Finding the pressure that gives VZn3 (Cu3Au type) a wanted mean nearest-neighbour distance

We want the mean nearest-neighbour distance of VZn3 (Cu3Au type) to be 2.645 Å, within 0.002 Å, and vary the pressure to get there. The calculations use PET-OMAD-S in UPET. Possible runs are restricted to the settings 0, 2, 4 and 8 GPa.

A first calculation at 0 GPa gives 2.658 Å. So far the result is too high. From physics we know that pressure usually brings the atoms closer together. Following that, the next run is at 4 GPa, which gives 2.632 Å. A linear estimate through the two latest runs points to about 2.0 GPa. Taking the nearest setting, 2 GPa, we obtain 2.645 Å. That is close enough to the target 2.645 Å, and the search ends after three runs.

All runs from this search are collected below in the order they were carried out.

```json
[
  {"pressure (GPa)": 0, "mean nearest-neighbour distance (Å)": 2.658},
  {"pressure (GPa)": 4, "mean nearest-neighbour distance (Å)": 2.632},
  {"pressure (GPa)": 2, "mean nearest-neighbour distance (Å)": 2.645}
]
```